At what biaxial strain in the (100) plane does the in-plane stress of MnN (I4/mmm) reach -9.3 GPa, within 0.7 GPa? Calculations with PET-OMat-S in UPET 0.3.1 answer this question. The settings open to calculation are -2, -1, +1 and +2 %.

Starting at +1 %, we obtain 2.8 GPa. At this stage the value is too high. Because more stretching needs more tensile stress, the search moves to -1 %. The result is -4.6 GPa.

By a linear estimate, the target lies at about -2.3 %. The closest setting we can use is -2 %, which gives -9.3 GPa. This meets the target of -9.3 GPa within the tolerance. The search stops after three runs.